Tuning the volume per atom of Co3Mo (P6_3/mmc) by strain along [1-100] under uniaxial stress

For Co3Mo (P6_3/mmc), the strain along [1-100] under uniaxial stress is sought that gives a volume per atom of 11.023 Å³, with a tolerance of 0.007 Å³. All runs use PBEsol in the unnamed plane-wave code. Calculations can be carried out at the following settings only: -3, -2, -1 and 0 %.

At 0 % the first result is 11.078 Å³. The current result is too high. It is known that stretching a crystal usually gives it more volume, so the search moves to -2 %, where the value is 10.977 Å³. A straight line through the last two runs reaches the target at about -1.1 %. The nearest available setting is -1 %, which gives 11.027 Å³. This meets the target of 11.023 Å³ within the tolerance, and the search stops here.